Let me now determine at which pressure the mean nearest-neighbour distance of ZnSn4Se5 (I4/mmm) equals 2.747 Å to within 0.001 Å. I calculate it with PBEsol, running SIESTA. Keep in mind that the only settings I am able to compute are 0, 1.5, 3 and 6 GPa.

At 0 GPa I obtain 2.759 Å. The current result is too high. I use the fact that pressure usually brings the atoms closer together, so 1.5 GPa is the natural next step. It gives 2.754 Å. If the value changed linearly, the target would be reached at about 3.6 GPa. The closest available setting is 3 GPa. It gives 2.747 Å. The result lies within the tolerance of the target, so I am done after three runs.